**Finding the biaxial strain in the (001) plane that gives AsTe (rock salt) a chosen strain normal to the plane**

At what biaxial strain in the (001) plane does the strain normal to the plane of AsTe (rock salt) reach 0.134 %, within 0.030 %? Calculations with SevenNet-l3i5 in SevenNet 0.13.0 answer this. Calculations can be done for -1, -0.5, +0.5 and +1 % and for no other setting.

At +1 %, the result is −0.214 %. The result is too low, and a crystal that is stretched in a plane usually gets thinner across it. So +0.5 % is the next setting. It yields −0.118 %. By a linear estimate, the target lies at about −0.81 %. The closest available setting is −1 %, and it gives 0.321 %. The linear estimate from the last two runs is about −0.36 %. We take −0.5 %, the nearest available, and obtain 0.148 %. This meets the target, 0.134 %, within the tolerance. The search took four runs.